## Crystals that contain aluminium with a given shear modulus

Which of 10 crystals that contain aluminium has a shear modulus of 83 GPa, within 3 GPa? The shear modulus is calculated for one candidate at a time with PET-OMat-S in UPET 0.3.1.

The formation energy of each candidate, known from earlier calculations, is listed below.

\begin{tabular}{lr}
\hline
candidate & formation energy (eV/atom) \\
\hline
Al2CoAg (Heusler) & -0.19 \\
AlCoAg2 (P3m1) & 0.04 \\
Sc4Al3InN8 (C2/m) & -1.34 \\
Al2Ga2InAs5 (R3m) & -0.35 \\
TaAl3Ni2 (P4/mmm) & -0.53 \\
ScAlCdAu (F-43m) & -0.39 \\
Nb3AlPtMo3 (Pmm2) & -0.26 \\
AlGa2In3Sb3As3 (P31m) & -0.13 \\
AlCoNiPt (Pmm2) & -0.35 \\
Al6NiRu (P-6m2) & -0.43 \\
\hline
\end{tabular}

For crystals that contain aluminium, earlier results indicate that the shear modulus mostly falls as the formation energy rises: a higher formation energy usually means a lower shear modulus. This informs the selection.

Al2CoAg is taken first and gives 40 GPa. Since the value is too low, TaAl3Ni2 follows, with its lower formation energy of −0.53 eV/atom. The result is 75 GPa. To raise the result, Sc4Al3InN8, with a lower formation energy of −1.34 eV/atom, is calculated next: 133 GPa. No untried candidate has a formation energy between −1.34 eV/atom and −0.53 eV/atom, the interval in which the sought crystal is expected to lie according to the results so far and the rule guiding the search. The search therefore closed with TaAl3Ni2 as the closest case, at 75 GPa.